At which biaxial strain in the (0001) plane does the mean nearest-neighbour distance of AlGaInP3 (P3m1) reach 2.4001 Å, within 0.0008 Å? Calculations with PBEsol in VASP are used to answer this question. Within this study, a crystal can be computed at 0, +1, +2 and +3 % only.

An initial run is made at 0 %, and it gives 2.3843 Å. It is well established that stretching a crystal usually moves its atoms apart. As the current result was too low, the setting +2 % was the sensible next choice, and it returned 2.3951 Å.

On a linear estimate from the last two runs, the target lies near +2.9 %. The nearest setting on offer is +3 %, with a result of 2.4006 Å. With this result inside the tolerance, the search is complete after three runs.